Crystals that contain aluminium with a chosen minimum direct gap

This entry searches 10 crystals that contain aluminium for one with a minimum direct gap of 1.0 eV, within 0.1 eV. Each candidate is calculated in turn with LDA in SIESTA 5.4.2. Earlier calculations already give the mean nearest-neighbour distance for every candidate, as listed here.

```
candidate    structure  mean nearest-neighbour distance (Å)
Sr2AlSbO6        Fm-3m                                 2.06
Al2Os           I4/mmm                                 2.59
Al5InN6           P3m1                                 1.89
Al2InN3          P-3m1                                 2.08
Al3Ga2InN6          Cm                                 1.91
Al3In2As3P2        R3m                                 2.45
AlGa2Sb3          Imm2                                 2.64
AlB2SbP2          P3m1                                 2.12
Ga3AlN4             Cm                                 1.91
ScAl2InN4         P2/m                                 2.09
```

Among crystals that contain aluminium, a larger mean nearest-neighbour distance has mostly gone with a smaller minimum direct gap in earlier results. That is a useful guide for picking the next candidate. First up is AlGa2Sb3, with a result of 0.5 eV. Too low. Moving to a smaller mean nearest-neighbour distance, the next choice is Al3In2As3P2 (2.45 Å), which yields 1.0 eV. The result falls within the tolerance, so this crystal is the answer and no more candidates need checking.